Finding the strain along [001] under uniaxial stress that gives AlGa2P3 (Cc) the wanted band gap

Which strain along [001] under uniaxial stress gives AlGa2P3 (Cc) a band gap of 2.295 eV, within 0.006 eV? Calculations with HSE06@PBE in GPAW settle this. A relaxation with PBEsol provides the crystal structures for these calculations. We can run the calculations only at 0, +0.75, +1.5 and +2.25 %.

The first run, at +1.5 %, gives 2.224 eV. Since the value is too low and one point gives no direction, we add a run at 0 %, which yields 2.295 eV. That is within the tolerance, so no further runs are needed.